### Searching crystals that contain phosphorus for a given band gap

There are 10 candidates, all crystals that contain phosphorus. The goal is a band gap of 1.057 eV, with a tolerance of 0.040 eV. Calculations use revTPSS in VASP, one crystal at a time. All crystal structures come from an earlier relaxation with r2SCAN.

Each candidate's mean atomic mass is listed below. No calculation is needed for it.

| candidate | structure | mean atomic mass (u) |
|---|---|---|
| GaIn6As6P | R3m | 88.51 |
| Mg3Sb2As2P2 | Cmm2 | 58.69 |
| Al7Sb2As2P3 | R3m | 48.23 |
| Al6PN5 | Cm | 21.91 |
| LiVPO5 | Aem2 | 21.11 |
| Na3P | P6_3/mmc | 24.99 |
| Na4ZnAsP | R3m | 37.61 |
| Ag3PO4 | R3c | 52.32 |
| CaHfPd4P4 | C2/m | 76.81 |
| Zn2PHO5 | P-1 | 26.97 |

Earlier results cover crystals that contain phosphorus. In these, the band gap is mostly smaller where the mean atomic mass is higher. The search uses this as a guide.

Candidate one is Na3P. Result: 0.597 eV. Too low. LiVPO5, with a lower mean atomic mass of 21.11 u, comes next. It yields 1.081 eV. This is the crystal that was looked for. The search took two runs.